### Finding the strain along [0001] under uniaxial stress that gives AuPt (WC type) a set volume per atom

Question: at which strain along [0001] under uniaxial stress does the volume per atom of AuPt (WC type) reach 16.08 Å³, within 0.01 Å³? Answered with PBEsol calculations in SIESTA. Calculations can be done at -1, -0.5, 0, +0.5 and +1 % only.

The first run, at 0 %, gives 16.15 Å³. The last result is too high, and stretching a crystal usually gives it more volume. The next run therefore uses −0.5 % and gives 16.12 Å³. From a linear estimate, the target lies at about −1.17 %. Running the nearest setting, −1 %: 16.09 Å³. This meets the target within the tolerance, and no further runs are needed.